For Mg3ZnO4 (C2/m), we look for the biaxial strain in the (001) plane at which the mean nearest-neighbour distance comes to 2.1152 Å within 0.0008 Å. All runs use PBE and are done in VASP. Runs can be done at 0, +0.5, +1 and +1.5 %, but not at any setting in between or beyond.

We start at 0 % and get 2.1259 Å.

The value from the first run, taken at one end of the settings, is too high. Settings on one side are all that is left to try. Next comes +1 %, giving 2.1151 Å.

That meets the target of 2.1152 Å. The search is complete after two runs.

Exactly 2.1152 Å would correspond to about +0.991 %, interpolating between the runs.